### Crystals that contain boron screened for a wanted formation energy

We searched 10 crystals that contain boron for one with a formation energy of -0.29 eV/atom, within 0.02 eV/atom. Each candidate was calculated in turn with PBEsol+D3(BJ) in GPAW. The table gives the mean atomic mass, known beforehand for all candidates.

| candidate | structure | mean atomic mass (u) |
|---|---|---|
| BP | wurtzite | 21 |
| Al2GaB3P3N3 | P-62m | 24 |
| AlGa2B3P3N3 | P-62m | 28 |
| InBP2 | P-4m2 | 47 |
| AlBP2 | R3m | 25 |
| GaBP2 | P3m1 | 36 |
| BP | rock salt | 21 |
| Al2BAsP2 | I-4m2 | 34 |
| B4PN3 | P-6m2 | 15 |
| BP | zinc blende | 21 |

For crystals that contain boron, earlier results show that the formation energy is mostly higher where the mean atomic mass is higher. The search made use of this.

The first calculation, for AlGa2B3P3N3, gives -0.14 eV/atom.

The value is too high. The next candidate, Al2GaB3P3N3, has a lower mean atomic mass of 24 u and gives -0.28 eV/atom.

The result lies within the tolerance. This crystal is the one sought for a target of -0.29 eV/atom, found after two runs.